Looking through crystals of four elements for a given effective electron mass

We look among 11 crystals of four elements for one with an effective electron mass of 1.47 mₑ, within 0.04 mₑ. The effective electron mass is calculated with r2SCAN+D3(BJ) in the unnamed plane-wave code, one candidate after another.

The following table gives the minimum direct gap for each candidate. All values come from earlier calculations.

| candidate | structure | minimum direct gap (eV) |
|---|---|---|
| BiSbTe2S | R3m | 0.35 |
| MgCu2SiS4 | I-42m | 2.21 |
| NaHf2HO5 | Cm | 3.49 |
| Ca2TaSbO6 | I4/m | 1.76 |
| AlInCu2Se4 | P-3m1 | 1.14 |
| ScZrTaO6 | P4_2nm | 3.95 |
| AlBPN | P-6m2 | 0.98 |
| La2MgSiO6 | R-3 | 4.61 |
| BaBiAsO6 | P312 | 2.34 |
| GaB5P3N3 | Amm2 | 0.76 |
| H4SeCN2 | P2_12_12 | 3.48 |

Among crystals of four elements, a larger minimum direct gap mostly goes with a larger effective electron mass, as earlier results show. This tells us which candidates to try first.

We begin with Ca2TaSbO6, whose effective electron mass comes out at 0.57 mₑ.

We are below the target, so a crystal with a larger minimum direct gap comes next. For ScZrTaO6, with 3.95 eV, the value is 1.48 mₑ.

Since the result falls within the tolerance, the search ends with this crystal.